Goal: a lattice parameter a of 4.5078 Å for Mg2Hg2Te3Se (Pmm2), within 0.0090 Å, by adjusting the share of Hg replaced by Zn. Calculations: MACE-MPA-0, MACE. I have 0, 25, 50, 75 and 100 % to choose from when setting up runs, and nothing in between.

First run: 25 %, result 4.5431 Å.

The value is above the target. To see which direction lowers it, I ran 75 % next and got 4.4491 Å.

By a straight line through the two latest results the target lies at about 44 %. At 50 %, the closest available, I get 4.5038 Å.

This lies within the tolerance, which ends the search after three runs.